# Screening crystals of space group P1 that contain oxygen by density

Calculations with SevenNet-l3i5 in SevenNet are run on 10 crystals of space group P1 that contain oxygen, one after the other, until one has a density of 1.99 g/cm³ within 0.10 g/cm³. The mean atomic mass of each candidate is already known. It is listed below.

| candidate | mean atomic mass (u) |
|---|---|
| Zr7HfO16 | 45 |
| Na7LiB4O10 | 17 |
| LuYAl6O12 | 31 |
| SiGe2SnO8 | 35 |
| TaSbO5 | 55 |
| AlGa3Pb2O8 | 56 |
| ZrGe2S2O4 | 41 |
| Na3LiB4O8 | 15 |
| TiGe2S2O4 | 36 |
| MgZn2SnO4 | 42 |

For crystals of space group P1 that contain oxygen, a higher mean atomic mass mostly goes with a higher density. The choice of candidate follows this.

1. The search begins with AlGa3Pb2O8. The calculated density is 5.95 g/cm³.
2. Too high. Next is Na7LiB4O10, whose mean atomic mass is lower at 17 u. The result is 2.42 g/cm³.
3. The value is above the target, so we pick a lower mean atomic mass. Na3LiB4O8 has 15 u and gives 2.02 g/cm³.

This meets the target of 1.99 g/cm³. The search ends here.